**Value of pressure giving a required lattice parameter c for Pb2TeSe (R-3m)**

For Pb2TeSe (R-3m), the pressure is varied until the lattice parameter c is 21.7547 Å within 0.0200 Å. All runs use PET-MAD-S 1.6 in UPET. No settings other than 0, 0.5, 1 and 2 GPa are available for runs.

At 0 GPa the result is 22.0647 Å. So far the result is too high, and because pressure usually shortens the lattice parameters, the search moves to 1 GPa: 21.8932 Å. The last two runs, joined by a straight line, put the target at about 1.81 GPa. The run at 2 GPa, nearest available, gives 21.7426 Å. The result is within the tolerance, and the search stops.

The table below gives every run in order of execution.

| pressure (GPa) | c (Å) |
|---|---|
| 0 | 22.0647 |
| 1 | 21.8932 |
| 2 | 21.7426 |